### Picking a crystal by its minimum direct gap from crystals of space group Cmcm that contain sulfur

One of 8 crystals of space group Cmcm that contain sulfur is wanted whose minimum direct gap is 1.157 eV within 0.200 eV. The minimum direct gap comes from LDA runs in GPAW, one crystal per run. Relaxation of the structures had been done earlier, with r2SCAN. Already available for every candidate is its mean atomic mass:

```
candidate,mean atomic mass (u)
BiPS4,61
MgSO4,20
BaCaSO,56
CaSO4,23
BaCdSO,74
BaMgSO,52
BaZnSO,63
Ag2S,83
```

Earlier results for crystals of space group Cmcm that contain sulfur show that those with a higher mean atomic mass mostly have a smaller minimum direct gap. This guides the choice of candidates.

Starting with CaSO4, the minimum direct gap comes out at 6.490 eV. The result is above the target. We move to a higher mean atomic mass and take Ag2S (83 u), which gives 1.022 eV. That is the crystal sought. Search complete after two runs.